We sought the crystal among 8 crystals of space group Fm-3m that contain fluorine whose formation energy is -2.32 eV/atom, within 0.03 eV/atom. The formation energy was calculated for one candidate at a time with PBE in the unnamed plane-wave code. Previous calculations give the volume per atom of all candidates. They are summarised in the table that follows.

| candidate | volume per atom (Å³) |
|---|---|
| Cs3AlF6 | 20.912 |
| Cs3FeF6 | 22.334 |
| Cs2NaMoF6 | 18.221 |
| Cs2HgMoF6 | 25.159 |
| Cs2YAgF6 | 20.693 |
| LaF3 | 12.633 |
| Cs6TeSF2 | 39.539 |
| Cs3CoF6 | 22.003 |

In earlier results for crystals of space group Fm-3m that contain fluorine, crystals whose volume per atom is larger mostly have a higher formation energy. We rely on this trend when selecting candidates.

1. For the first candidate, Cs2YAgF6, the formation energy came out as -2.96 eV/atom.
2. The last result fell short of the target. We therefore moved to a larger volume per atom and calculated Cs2HgMoF6 (25.159 Å³), obtaining -2.37 eV/atom.
3. With the result below the target, we turned to Cs6TeSF2, whose volume per atom of 39.539 Å³ is larger. It yielded -1.62 eV/atom.

The search ended without a match. Given the results so far and the rule that guided the search, the wanted crystal should have a volume per atom between 25.159 Å³ and 39.539 Å³. None of the untried candidates falls within this interval. The closest result was that of Cs2HgMoF6, at -2.37 eV/atom.